### Finding the share of Ni replaced by Pt at which YFeNi4 (P-6m2) reaches a given density of states near the Fermi level

We want to find the share of Ni replaced by Pt that brings the density of states near the Fermi level of YFeNi4 (P-6m2) to 1.009 states/eV per atom, with a tolerance of 0.004 states/eV per atom, using PBEsol calculations in VASP 6.6.1. Only the settings 0, 25, 50, 75 and 100 % are open to calculation, so the search proceeds over this list alone.

We begin at 0 % and obtain 1.119 states/eV per atom. The first run sat at the very edge of the available settings, and its value came out too high. That leaves only one direction in which to move, so the next run uses 25 %. The result is 1.098 states/eV per atom. We are closer but not yet there, so we continue in the same direction to 50 %, where we find 1.021 states/eV per atom. The last step went the right way but not far enough, so we continue further to 75 %. This gives 1.011 states/eV per atom. The result lies within the tolerance, and the search for 1.009 states/eV per atom is complete after four runs.